**Crystals that contain indium: search for a given maximum zone-centre phonon frequency without LO shift**

Goal: find among 12 crystals that contain indium a crystal whose maximum zone-centre phonon frequency without LO shift is 488.3 cm⁻¹, within 20.0 cm⁻¹. Each candidate was calculated separately with PET-OMAD-S+D3(BJ) in UPET 0.3.1.

The mean nearest-neighbour distance of each candidate was already known from earlier calculations and is listed below.

```
candidate   structure  mean nearest-neighbour distance (Å)
YSc2InN4         Cmmm                                 2.28
InSb3S6           R3m                                 2.64
Ga3In2P5          R3m                                 2.38
GaIn2Sb3         Imm2                                 2.68
GaInSb2          P3m1                                 2.68
AlGaIn4N6        P3m1                                 2.02
In6SbAsP4          Cm                                 2.55
Al4InP5           R3m                                 2.36
YSc3InN5           Cm                                 2.21
YSc2InN4         C2/m                                 2.25
Ga2In3AsP4       Imm2                                 2.43
Ga2InSb3         P3m1                                 2.64
```

The choice followed earlier results for crystals that contain indium, in which a larger mean nearest-neighbour distance was mostly accompanied by a lower maximum zone-centre phonon frequency without LO shift. The first candidate was Ga3In2P5, and its maximum zone-centre phonon frequency without LO shift came out as 378.4 cm⁻¹. Since the result was too low, we chose YSc2InN4 (C2/m), with a smaller mean nearest-neighbour distance (2.25 Å). Its result was 611.4 cm⁻¹. This was too high, so a crystal with a larger mean nearest-neighbour distance came next: Al4InP5, whose mean nearest-neighbour distance is 2.36 Å. It gave 474.6 cm⁻¹. This was the crystal we were looking for, so the search ended after three runs.